The task is to find the biaxial strain in the (111) plane at which KF (rock salt) has a density of 2.450 g/cm³, within 0.004 g/cm³. The runs use PBE+D3(BJ) in GPAW. Only the following settings are available: 0, +1.2, +2.4 and +3.6 %.

First run: 0 %, giving 2.534 g/cm³. Because stretching a crystal usually lowers its density and the current value is too high, the next setting to try is +1.2 %. This yields 2.504 g/cm³. Draw a straight line through the last two results. It meets the target at roughly +3.4 %. Next run: +3.6 %, giving 2.451 g/cm³. That meets the tolerance, and the search stops after three runs.